Finding the thickness of a film with (110) faces that gives NaNO2 (Imm2) a chosen minimum direct gap

In this part I wanted to find out at which thickness of a film with (110) faces the minimum direct gap of NaNO2 (Imm2) reaches 2.749 eV, within 0.010 eV. To answer this I ran calculations with PBEsol in GPAW. My calculations are limited to the settings 5.9, 8.9, 11.9 and 14.8 Å.

I started at 11.9 Å and got 2.478 eV.

Since the result was too low and a single run did not show the direction, I ran a second calculation at 5.9 Å, which gave 2.749 eV.

So the answer is 5.9 Å, where the value is 2.749 eV. This took two runs.